# Finding a crystal with a wanted mean nearest-neighbour distance among crystals that contain arsenic

Here we look for a crystal with a mean nearest-neighbour distance of 3.16 Å, within 0.01 Å, among 11 crystals that contain arsenic. One candidate at a time is calculated with r2SCAN using the unnamed plane-wave code.

To guide the choice, the table below gives the known mean atomic mass for every candidate.

```json
[
  {"candidate": "Zn2Pb2As3P", "structure": "R3m", "mean atomic mass (u)": 100},
  {"candidate": "Al2In2SbAs3", "structure": "Pm", "mean atomic mass (u)": 79},
  {"candidate": "HfTiGa2As2", "structure": "C2", "mean atomic mass (u)": 86},
  {"candidate": "GaIn5As3P3", "structure": "P31m", "mean atomic mass (u)": 80},
  {"candidate": "Al3In3SbAs3P2", "structure": "P31m", "mean atomic mass (u)": 69},
  {"candidate": "Al6Sb3As2P", "structure": "Cm", "mean atomic mass (u)": 59},
  {"candidate": "In7Sb4As3", "structure": "Cm", "mean atomic mass (u)": 108},
  {"candidate": "Sr3BiAs", "structure": "Pm-3m", "mean atomic mass (u)": 109},
  {"candidate": "Na4ZnHg3As4", "structure": "I-42m", "mean atomic mass (u)": 88},
  {"candidate": "GaNi5As", "structure": "P4/mmm", "mean atomic mass (u)": 63},
  {"candidate": "In5SbAsP3", "structure": "R3m", "mean atomic mass (u)": 86}
]
```

Among crystals that contain arsenic, those with a higher mean atomic mass have mostly shown a larger mean nearest-neighbour distance in earlier results. That rule guides the choice here. The first candidate is Al6Sb3As2P, and its mean nearest-neighbour distance comes out as 2.48 Å. This is too low, so a crystal with a higher mean atomic mass is taken next: Sr3BiAs, with 109 u. It gives 3.17 Å. This is the crystal we were looking for, so the search is finished.